In this section, the biaxial strain in the (001) plane was sought at which the volume per atom of MgCdSn2P4 (I-4) reached 26.087 Å³ to within 0.030 Å³. The runs were made with PET-OMat-S in UPET. No settings other than 0, +1, +2 and +3 % could be used for the runs.

The search began at 0 %, where the value came out at 25.857 Å³. The value obtained so far was too low. Since stretching a crystal usually gives it more volume, the next run used +2 %, which gave 26.297 Å³. A linear estimate from the last two runs placed the target near +1.0 %. The run was made at the nearest available setting, +1 %, and gave 26.081 Å³. This result met the target of 26.087 Å³ within the tolerance, which ended the search after three runs.